**Screening crystals that contain tantalum for a target formation energy**

The question was which of 10 crystals that contain tantalum had a formation energy of 0.6570 eV/atom, within 0.0400 eV/atom. The formation energy was calculated with PET-OMat-S in UPET, one candidate at a time. Values of the volume per atom, known for each candidate from earlier work, are given in the table below.

```
candidate,volume per atom (Å³)
Ta4Co7Cu (C2/m),12.8
Ta7NbC2N2 (Pm),13.8
TaSiGe2 (P-4m2),23.4
TaVSe5 (I4mm),38.0
Ta2Nb3MoC6 (P3m1),11.2
Ti2TaPt3Rh6 (Pmm2),14.7
ScTa2V (Pmm2),18.3
Ta3Ag (Pm-3n),18.0
TaAlAgRu (I-4m2),16.0
Hf2TaSiC2 (P3m1),14.0
```

For crystals that contain tantalum, earlier work had found that the formation energy tended to be higher when the volume per atom was larger. This served as a guide in choosing candidates. The first candidate was Ta2Nb3MoC6, whose formation energy came out at −0.4563 eV/atom. Since the result was too low, the search moved to TaSiGe2, a crystal with a larger volume per atom of 23.4 Å³. Its value was 0.6410 eV/atom. The crystal examined last was accordingly the one being looked for.